For In4TeS3 (single layer), I want to know at which biaxial strain in its plane the minimum direct gap equals 1.704 eV to within 0.010 eV. I run CP2K with PBE at a series of settings to find out. For this question I am limited to the settings 0, +1, +2 and +3 %, and I cannot place runs between them.

At 0 % I get 1.940 eV. Since the first value, taken at one end of the available settings, was too high, the remaining candidates all lie on a single side. Next comes +2 %, and it gives 1.784 eV. Fitting a line to the last two runs puts the target at about +3.0 %, so I went to +3 % as the nearest setting. It gives 1.707 eV. Since this is within the tolerance, no further runs were needed.

The following table gathers the runs discussed above, listed in the sequence in which I performed them.

| strain (%) | minimum direct gap (eV) |
|---|---|
| 0 | 1.940 |
| 2 | 1.784 |
| 3 | 1.707 |